Among 10 crystals of three elements, we look for a longitudinal speed of sound of 6.3 km/s, allowing a tolerance of 0.3 km/s. The longitudinal speed of sound is computed with PBE in VASP 6.6.1, one candidate at a time.

The mean nearest-neighbour distance of each candidate is known from earlier calculations and is listed in the following table.

```
candidate  structure  mean nearest-neighbour distance (Å)
Zr3HfO8           P2                               2.0535
NaHgSb      P6_3/mmc                               3.0600
ZrHfSi2       P4/mmm                               2.6873
B3P2N           P3m1                               1.7808
SiCO4          F-43m                               1.4119
TiAlIr          P3m1                               2.6742
HfCrN2        P4/mmm                               2.1850
Cd2HgTe3       I-4m2                               2.8694
TaMoC2        P4/mmm                               2.2131
TiAl2Co2      I4/mmm                               2.5303
```

Earlier results for crystals of three elements show a tendency for the longitudinal speed of sound to be lower when the mean nearest-neighbour distance is larger. This is used to guide the selection. Starting with TaMoC2, we obtain a longitudinal speed of sound of 7.1 km/s. The value exceeds the target, so we turn to a larger mean nearest-neighbour distance and calculate TiAlIr (2.6742 Å), which yields 4.9 km/s. From the last two results, a linear estimate suggests a mean nearest-neighbour distance of about 2.3808 Å. We therefore calculate TiAl2Co2, whose mean nearest-neighbour distance of 2.5303 Å is the closest left, and obtain 6.5 km/s. The search thus ends with this crystal, which meets the target within the tolerance.